**Selecting among films that contain aluminium by ionisation energy**

The task is to find which of 10 films that contain aluminium has an ionisation energy of 5.758 eV, within 0.040 eV. The ionisation energy is calculated for one candidate at a time with PBE+D3(BJ) in CP2K 2026.2. These calculations start from structures relaxed with another method, PBEsol.

The table below collects the band gap of all candidates, as obtained in earlier calculations.

```
candidate           crystal structure    film  band gap (eV)
Al2Ga2SbAs3(11-20)                R3m  10.2 Å            0.5
AlN(10-10)                   wurtzite   8.1 Å            2.6
AlBiO3(11-20)                     R-3   7.6 Å            2.5
AlGa2P3(100)                    I-4m2   3.9 Å            2.0
AlGaS3(010)                        Cm   5.4 Å            1.7
Al2GaSb2As(100)                  Imm2   8.5 Å            0.8
Na3AlGeSe(010)                   Ima2  13.8 Å            0.5
Al3AsP2(11-20)                   P3m1   5.9 Å            0.3
Al2PN(11-20)                      R3m   3.4 Å            2.7
AlGaInAs3(11-20)                 P3m1   6.2 Å            0.4
```

The choice of candidate follows a trend from earlier results for films that contain aluminium: where the band gap is larger, the ionisation energy is mostly higher as well.

For AlBiO3(11-20), the first candidate, the result is 5.992 eV. The result is too high, so the next candidate has a smaller band gap: AlGa2P3(100), with 2.0 eV. It gives 5.772 eV. At 5.772 eV, AlGa2P3(100) meets the target of 5.758 eV. In total, two runs were needed.